Worked example: choosing from crystals that contain tin by band gap

Worked exercise: from a list of 8 crystals that contain tin, identify one with a band gap of 1.83 eV, give or take 0.07 eV. The calculations use vdW-DF2 in SIESTA and are done one by one. All geometries were taken from earlier relaxations with PBEsol.

Each candidate's mean atomic mass is available in advance, and the values are set out below.

```
candidate	structure	mean atomic mass (u)
Ni3PtSiSn	P3m1	86
Ga2HgSn	Cm	115
SiSn3O8	R-3	43
HfNbSnPbO6	F-43m	69
Al2Ga2SnO8	C2/m	34
Si2GeSn	Cm	62
SiGe2SnO8	C2/m	35
MgSnO2	P3m1	44
```

Among crystals that contain tin, a higher mean atomic mass has mostly gone with a smaller band gap in earlier results, and this guides which candidate to try.

1. Take Ni3PtSiSn first. Its calculated band gap is 0.00 eV.
2. That is too low, so we turn to a crystal with a lower mean atomic mass: SiGe2SnO8, whose mean atomic mass is 35 u. It gives 1.67 eV.
3. To bring the value up, we move to Al2Ga2SnO8, whose mean atomic mass of 34 u is lower. Its result is 2.72 eV.

After three runs, the position is as follows. The search rule and the values already obtained place the wanted mean atomic mass between 34 u and 35 u, yet no remaining candidate lies within those limits. The nearest we came was SiGe2SnO8, with 1.67 eV.